The question is which of 14 films that contain lithium has an electron affinity of 2.469 eV, within 0.100 eV. We calculate the electron affinity one candidate at a time with PBE in VASP. Here is the band gap of each candidate, taken from earlier calculations:

\begin{tabular}{lrrr}
\hline
candidate & crystal structure & film & band gap (eV) \\
\hline
LiCoF4(010) & P2\_1/c & 4.8 Å & 0.3 \\
Li3PSe4(100) & I-42m & 8.9 Å & 1.3 \\
LiNbO3(10-11) & R-3 & 13.0 Å & 3.7 \\
Li3As(110) & Fm-3m & 6.5 Å & 0.7 \\
Li2O(311) & antifluorite & 12.6 Å & 2.7 \\
Li2Nb2SeO5(10-11) & – & 9 Å, Se at the surface & 2.1 \\
LiLaTiO4(100) & P4/nmm & 7.5 Å & 3.0 \\
LiF(110) & rock salt & 4.3 Å & 5.6 \\
Na2LiCo3O6(100) & C2/m & 12.6 Å & 0.6 \\
Li2S(111) & antifluorite & 13.2 Å & 3.6 \\
Li4CuAgSb2(11-20) & R3m & 9.2 Å & 0.3 \\
LiBC(11-20) & P6\_3/mmc & 4.1 Å & 0.3 \\
Na3LiI4(10-10) & R-3m & 6.5 Å & 1.9 \\
LiPN2(110) & I-42d & 9.7 Å & 2.9 \\
\hline
\end{tabular}

Earlier results for films that contain lithium show that a larger band gap mostly goes with a smaller electron affinity. We use that to guide the choice. Starting with LiLaTiO4(100), we get an electron affinity of 2.219 eV. The result is below target, so a smaller band gap is called for. Li2O(311) has 2.7 eV and comes out at 1.542 eV. The result for Li2O(311) moved away from the target, against the rule of thumb, so band gap is clearly not the whole story. We carry on. Since the value is too low, we try Na3LiI4(10-10), which has a smaller band gap of 1.9 eV. Result: 2.464 eV. This crystal fits the requirement, which wraps up the search after three runs.